### A crystal among crystals that contain hafnium with the target elastic constant C13

I went looking among 17 crystals that contain hafnium for one with an elastic constant C13 of 79.36 GPa (tolerance 7.00 GPa), running UPET with PET-OMat-S on one candidate after another.

From earlier calculations, the mean nearest-neighbour distance of each candidate is already known:

| candidate | mean nearest-neighbour distance (Å) |
|---|---|
| ZrHf5N6 (P-3m1) | 2.262 |
| Rb2HfCdSe4 (P-6m2) | 2.780 |
| HfSe2 (I-42d) | 2.528 |
| Hf2Nb2RuN5 (R3m) | 2.195 |
| HfNiSi2 (P4/mmm) | 2.708 |
| ZrHf2N2 (R3m) | 2.276 |
| HfSeS (R3m) | 2.597 |
| Hf2W2C3 (R-3m) | 2.204 |
| HfTiNbN3 (P3m1) | 2.185 |
| ZrHfCN (P4/mmm) | 2.310 |
| Ba2ZrHfO6 (P4/mmm) | 2.278 |
| HfAu3 (R-3m) | 2.862 |
| HfTaVC3 (P3m1) | 2.191 |
| Hf4Ti3C3N4 (I4mm) | 2.172 |
| HfTaGe (I4/mmm) | 2.753 |
| HfFePdSi2 (I-4m2) | 2.448 |
| Hf6SiSnB (P-6) | 2.668 |

From what we already know about crystals that contain hafnium, a lower elastic constant C13 usually comes with a larger mean nearest-neighbour distance. That guided the next pick.

I started with Hf2Nb2RuN5, whose elastic constant C13 came out at 194.49 GPa. The result exceeded the target, and a candidate with a larger mean nearest-neighbour distance was chosen, HfNiSi2 at 2.708 Å. This gave 96.49 GPa. Joining the last two results with a straight line, I expected the target at a mean nearest-neighbour distance of roughly 2.798 Å. So I took Rb2HfCdSe4 (2.780 Å) and got 7.09 GPa. The last two points, on a straight line, suggest a mean nearest-neighbour distance of about 2.722 Å. Among those left, HfTaGe is nearest with 2.753 Å. It came out at 80.37 GPa. That makes this the crystal I was after, matching 79.36 GPa closely enough.